We have 10 crystals that contain rubidium, and we want to find one with a longitudinal speed of sound of 4.182 km/s, within 0.100 km/s. The longitudinal speed of sound is calculated with PBEsol in VASP 6.6.1, one candidate at a time.

The table below lists the mean atomic mass of each candidate, which is already known:

| candidate | structure | mean atomic mass (u) |
|---|---|---|
| RbBiS2 | R-3m | 90 |
| CsRbCu2O4 | Amm2 | 51 |
| CsRbSb2O6 | Fm-3m | 56 |
| Cs3RbH4 | Pm-3m | 61 |
| Rb2PdBr6 | Fm-3m | 84 |
| RbLuS2 | R-3m | 81 |
| RbLuF4 | R-3m | 56 |
| CsRb3I2Br2 | I4mm | 100 |
| Rb2KNb3O9 | P3m1 | 42 |
| Rb2MgF4 | I4/mmm | 39 |

Among crystals that contain rubidium, a higher mean atomic mass mostly goes together with a lower longitudinal speed of sound, as earlier results show. This gives us a useful hint for choosing the next candidate.

To begin, we calculate RbBiS2 and obtain a longitudinal speed of sound of 3.715 km/s. Since the value is too low, a crystal with a lower mean atomic mass is chosen next. This is RbLuS2, with 81 u, and it gives 4.112 km/s. This lies close enough to 4.182 km/s, so the search ends with this crystal after two runs.